Among 16 crystals of three elements, we look for one with a longitudinal speed of sound of 2.5 km/s, to within 0.2 km/s. Each candidate is calculated in turn, with optB88-vdW in CP2K 2026.2.

We start from known values. Earlier calculations give the following mean nearest-neighbour distances:

| candidate | structure | mean nearest-neighbour distance (Å) |
|---|---|---|
| KLaTe2 | R-3m | 3.33 |
| ZnGeP2 | I-42d | 2.38 |
| SrCa2As2 | P-3m1 | 2.99 |
| Cs2SnI6 | Fm-3m | 3.22 |
| Si2Ge3Sn | Imm2 | 2.46 |
| CdPbAs2 | I-42d | 2.72 |
| CsBiS2 | R-3m | 3.05 |
| Sc2AgAu | Heusler | 2.94 |
| LaTlSe2 | R-3m | 3.12 |
| CsRb3H4 | Pm-3m | 3.04 |
| InAlN2 | P3m1 | 1.97 |
| HfVN2 | P-6m2 | 2.15 |
| Na2ClF | P4/mmm | 2.62 |
| KNbCl6 | F-43m | 2.51 |
| Cs3RbH4 | Pm-3m | 3.13 |
| LaTlS2 | R-3m | 3.01 |

We can use a trend from earlier results. For crystals of three elements, the longitudinal speed of sound is mostly lower where the mean nearest-neighbour distance is larger.

First up is Cs2SnI6, with a longitudinal speed of sound of 2.2 km/s. The value is too low. Going to a smaller mean nearest-neighbour distance, the next candidate is Cs3RbH4 at 3.13 Å, giving 2.6 km/s. That matches 2.5 km/s within the tolerance, so this crystal is our answer.